This entry searches 10 crystals of four elements for a volume per atom of 12.744 Å³ within 0.100 Å³. Each candidate is calculated in turn with PBE in VASP.

The mean atomic mass is already known for each candidate:

| candidate | structure | mean atomic mass (u) |
|---|---|---|
| Ba2VSnO6 | P4/mmm | 54.03 |
| Sc2Al3GaN6 | P-1 | 27.05 |
| MnFeCoNi2 | Pc | 57.42 |
| LuTiSO2 | P4/mmm | 57.38 |
| LaScNb2O8 | C2 | 41.47 |
| AlCo2Ag2P | P3m1 | 65.26 |
| Ba2VMoO6 | P4/mmm | 51.75 |
| Ba2FeNiO6 | P4/mmm | 48.52 |
| AlNiPtIr | R3m | 118.24 |
| NiAgPdSn | P3m1 | 97.92 |

In earlier results for crystals of four elements, those whose mean atomic mass is higher mostly have a larger volume per atom. The selection follows this rule, restricted to crystals of four elements.

First candidate: LuTiSO2, giving 14.370 Å³. Above target, so a lower mean atomic mass is needed. LaScNb2O8, at 41.47 u, gives 12.687 Å³. This matches the target of 12.744 Å³ within the tolerance, so the crystal is the one looked for.